The task is to find the pressure that gives As2H2C9S2Cl2 (P-1) a lattice parameter a of 6.946 Å. The result may differ from the target by 0.020 Å. Each run uses r2SCAN+D3(BJ)-ATM in the unnamed plane-wave code. The available settings are limited to 0, 0.5, 1 and 2 GPa.

The first run is at 0.5 GPa. It gives 7.053 Å. The last value was too high. It is known that pressure usually shortens the lattice parameters. We therefore try 1 GPa. With this setting the result is 6.952 Å. This value is close enough to 6.946 Å. The search ends after two runs.